This section describes a search for the share of Zr replaced by Hf that brings the density of ZrO2 (Pca2_1) to 8.7 g/cm³, within a tolerance of 0.2 g/cm³. All runs used PBEsol in the unnamed plane-wave code. The setting can take only the values 0, 25, 50, 75 and 100 %, and no other values were available for the calculations.

Starting at 100 %, we obtain 10.6 g/cm³. Because the first run was made at an extreme setting and its value came out too high, the search can move in one direction only. With 50 %, the result is 8.3 g/cm³. With the target between the values at 50 % and 100 %, the next setting is 75 %, between the two, giving 9.4 g/cm³. The target of 8.7 g/cm³ lies between the results for the neighbouring settings 50 % and 75 %, but neither result is within the tolerance. The closest is 50 %, with 8.3 g/cm³. A straight line between the two results reaches the target at about 59 %.